For AlGa5As2P4 (Cm) we are looking for the biaxial strain in the (100) plane that gives a band gap of 1.83 eV, with a tolerance of 0.04 eV. The calculations use HSE06@PBE in GPAW. These calculations use structures that were relaxed with a different method, PBEsol. Keep in mind that runs are possible only at -4.5, -3, -1.5 and 0 %, and at no other setting.

The first run is at 0 %, and it gives 2.11 eV. Starting at the edge of the available settings gave a value above what we want. Nothing lies past that edge, so the search can only continue inward, with −1.5 %. That run gives 1.94 eV. A straight line through the last two runs reaches the target at about −2.5 %. The nearest setting we can use is −3 %, and it gives 1.76 eV. No setting hits the target here. The neighbours −3 % and −1.5 % bracket 1.83 eV, yet both miss by more than the tolerance. The nearest result comes from −3 %, at 1.76 eV, and a straight line between the two puts the crossing near −2.4 %.